**Screening crystals that contain magnesium for a target band gap**

This search covers 13 crystals that contain magnesium, and the aim is a band gap of 0.328 eV within 0.070 eV. Candidates are calculated one by one with PBE in CP2K. The table below lists the formation energy for each candidate, taken from earlier calculations.

| candidate | structure | formation energy (eV/atom) |
|---|---|---|
| MgPb4Te2Se3 | R3m | -0.58 |
| MgFeCo2 | P4/mmm | 0.09 |
| MgZn2Cd2O5 | R3m | -1.43 |
| MgHg4O5 | R3m | -0.60 |
| MgPb | R-3m | -0.06 |
| MgPb2TeO6 | Fm-3m | -1.31 |
| MgCd2Sn3O6 | P3m1 | -1.03 |
| Mg7Ti | Fm-3m | 0.09 |
| MgCo6Ge6 | P6/mmm | -0.18 |
| Mg2Zn2Si4P3N5 | P1 | -0.67 |
| MgZn2Se3 | P3m1 | -0.87 |
| CaMg2HgS4 | R3m | -1.18 |
| Mg6TeSe4S | P3m1 | -1.15 |

Guiding the choice is a trend seen in earlier results for crystals that contain magnesium, where a higher formation energy mostly goes with a smaller band gap.

First in line is Mg6TeSe4S, whose band gap is 1.332 eV.

Since the result is above the target, the next candidate has a higher formation energy. The choice is MgPb4Te2Se3 (-0.58 eV/atom), which gives 0.340 eV.

With this result, the crystal sought has been found.